### The mean nearest-neighbour distance of Li2NbBiO6 (R3) as a function of biaxial strain in the (10-10) plane: locating a target value

The aim here is to find the biaxial strain in the (10-10) plane at which the mean nearest-neighbour distance of Li2NbBiO6 (R3) comes to 1.983 Å, within 0.002 Å. Each step is a MACE-MPA-0+D3(BJ) calculation run in MACE 0.3.16. Since calculations could be done at -2, -1, 0, +1 and +2 % only, the question must be answered among these values.

At +1 %, the starting point, the result is 1.991 Å. -1 % is the next choice: the value is too high, and stretching a crystal usually moves its atoms apart. It yields 1.978 Å.

Drawing a straight line through the last two results, we expect the target near -0.2 %. We therefore run at 0 %, the closest available setting, and obtain 1.987 Å. So the search ends without a match. Between -1 % and 0 % the result passes through 1.983 Å, but neither setting lands within the tolerance. The nearer is 0 % (1.987 Å). Interpolating linearly, the target would be met at about -0.4 %.